The task is to find, among 9 molybdenum-doped crystals, one whose gap between filled and empty levels equals 0.895 eV within 0.030 eV. Calculations with GFN1-xTB in tblite 0.8.0 are done one candidate at a time. For each candidate, the distance to the site's neighbours has already been calculated. We collect these values here.

| candidate | crystal structure | defect | mean distance to neighbours (Å) |
|---|---|---|---|
| WS3 | ReO3 type | Mo-doped, cell of 32 atoms | 2.3313 |
| W4Se3S5 | P3m1 | Mo-doped, cell of 36 atoms | 2.4902 |
| W4Se7S | P3m1 | Mo-doped, cell of 36 atoms | 2.5010 |
| WS2 | P6_3/mmc | Mo-doped, +2.4% biaxial strain in the (0001) plane, cell of 24 atoms | 2.4479 |
| WSe2 | – | Mo-doped, sheet, cell of 36 atoms | 2.5517 |
| WSeS | P-6m2 | Mo-doped, cell of 24 atoms | 2.4516 |
| W4Se5S3 | P3m1 | Mo-doped, cell of 36 atoms | 2.5372 |
| W3SeS5 | Cm | Mo-doped, cell of 27 atoms | 2.4619 |
| W4TeS7 | P3m1 | Mo-doped, cell of 36 atoms | 2.4401 |

Earlier results for molybdenum-doped crystals show a pattern. Those with a larger distance to the site's neighbours mostly have a larger gap between filled and empty levels. This guides the choice of candidates. First, Mo-doped W4Se3S5 is calculated. Its gap between filled and empty levels is 0.828 eV. The result lies below the target. We therefore turn to a crystal with a larger distance to the site's neighbours: Mo-doped W4Se7S, at 2.5010 Å. Its value is 0.879 eV. This crystal meets the requirement, and the search ends.